### Determination of the share of S replaced by Te at which WMo3Se3S5 (Pm) attains a specified density

This entry determines, by calculations with r2SCAN+rVV10 in VASP 6.6.1, the share of S replaced by Te that brings the density of WMo3Se3S5 (Pm) to 7.7 g/cm³ within 0.1 g/cm³. Runs can be performed only at 0, 20, 60, 80 and 100 %.

The search begins at 0 %, which gives 6.3 g/cm³.

The search began at the end of the range. That first value was too low. So the remaining settings all lie on one side. Next comes 20 %, which gives 6.6 g/cm³.

A linear estimate from the last two results places the target near 93 %. The closest setting that can be used is 100 %, which yields 7.7 g/cm³.

That result lies within the tolerance, and the search is complete.